### Maximum zone-centre phonon frequency without LO shift across crystals of space group Cm that contain selenium

Among 11 crystals of space group Cm that contain selenium, I searched for one with a maximum zone-centre phonon frequency without LO shift of 186 cm⁻¹, within 10 cm⁻¹. The calculations used PET-OMat-S+D3(BJ) in UPET, one candidate per run.

Each candidate's mean atomic mass is already available. I list them below.

| candidate | mean atomic mass (u) |
|---|---|
| ZnCd5SeS5 | 72 |
| In4Se3S | 91 |
| BiSb3Te4Se2 | 124 |
| Ga3InSe4 | 80 |
| Al2SeS | 41 |
| Mo3TeSeS4 | 69 |
| BiSb3Te3Se3 | 119 |
| ZnGaCuSe3 | 73 |
| In6Te4Se3S2 | 100 |
| As4Se3S3 | 63 |
| Pt2Sn2SeS7 | 78 |

I went by a trend seen in earlier results for crystals of space group Cm that contain selenium. Those with a higher mean atomic mass mostly have a lower maximum zone-centre phonon frequency without LO shift.

The search began with In4Se3S. That gives 268 cm⁻¹. The value is too high. Next came BiSb3Te4Se2, with a higher mean atomic mass of 124 u. That gives 175 cm⁻¹. The last two results, on a straight line, reach the target at a mean atomic mass near 120 u. Among the candidates left, BiSb3Te3Se3 is nearest with 119 u. It comes out at 179 cm⁻¹. That matches the target of 186 cm⁻¹. The search ends with this crystal, after three runs.